Calculations with r2SCAN+D3(BJ) in the unnamed code, made one candidate at a time, are used to find which of 8 point defects in crystals that contain selenium reaches a change in volume per atom of −3.281 %, within 0.200 %. Here are the candidates alongside their distance to the site's neighbours, as found in earlier calculations.

```json
[
  {"candidate": "Pt5Te2Se8", "crystal structure": "C2/m", "defect": "S-doped, cell of 30 atoms", "mean distance to neighbours (Å)": 2.4254},
  {"candidate": "MgSe", "crystal structure": "rock salt", "defect": "Te-doped, cell of 54 atoms", "mean distance to neighbours (Å)": 2.8299},
  {"candidate": "In8TeSe6S", "crystal structure": "Cm", "defect": "6.25% Zn", "mean distance to neighbours (Å)": 2.5151},
  {"candidate": "SnSe2", "crystal structure": "CdI2 type", "defect": "Rh-doped, cell of 27 atoms", "mean distance to neighbours (Å)": 2.5083},
  {"candidate": "TiNbSe", "crystal structure": "P4/nmm", "defect": "Br-doped, cell of 24 atoms", "mean distance to neighbours (Å)": 2.7125},
  {"candidate": "TiSe2", "crystal structure": "CdI2 type", "defect": "Te-doped, cell of 27 atoms", "mean distance to neighbours (Å)": 2.7010},
  {"candidate": "Se", "crystal structure": "P3_121", "defect": "As-doped, cell of 27 atoms", "mean distance to neighbours (Å)": 2.4209},
  {"candidate": "AgSe", "crystal structure": "zinc blende", "defect": "Li-doped, cell of 32 atoms", "mean distance to neighbours (Å)": 2.5127}
]
```

Among point defects in crystals that contain selenium, a larger distance to the site's neighbours has usually gone hand in hand with a larger change in volume per atom. That pattern steers the search.

For Li-doped AgSe, the first crystal calculated, the change in volume per atom is −0.739 %.

Too high, so we turn to a smaller distance to the site's neighbours, choosing As-doped Se (2.4209 Å), which gives −3.171 %.

That settles it: this is the crystal that meets the target of −3.281 %.